Among 9 crystals of three elements, we search for one whose formation energy equals -1.19 eV/atom to within 0.10 eV/atom. Each candidate is calculated in turn with r2SCAN in the unnamed code. As a starting point, the following table gives the volume per atom of each candidate, taken from earlier calculations.

<table>
<tr><th>candidate</th><th>volume per atom (Å³)</th></tr>
<tr><td>TiAl4Co (Amm2)</td><td>14.3</td></tr>
<tr><td>Y3InN (Pm-3m)</td><td>22.3</td></tr>
<tr><td>In3AsP2 (I-4m2)</td><td>26.6</td></tr>
<tr><td>AlCuPd2 (I4/mmm)</td><td>13.6</td></tr>
<tr><td>Hf3NbO8 (Cmmm)</td><td>10.7</td></tr>
<tr><td>SiPbO3 (cubic perovskite)</td><td>10.2</td></tr>
<tr><td>ZrTiN2 (Cm)</td><td>10.8</td></tr>
<tr><td>SrTaO3 (I4/mcm)</td><td>13.1</td></tr>
<tr><td>Ni3PdGe4 (Cc)</td><td>14.1</td></tr>
</table>

Among crystals of three elements, a larger volume per atom has mostly gone together with a higher formation energy in earlier results, and the search makes use of this.

We begin with Hf3NbO8, for which the calculation gives -3.41 eV/atom.

Being below the target, this result leads us to Y3InN, which has a larger volume per atom of 22.3 Å³. The calculation returns -1.20 eV/atom.

This crystal is therefore the one being looked for, and the search stops.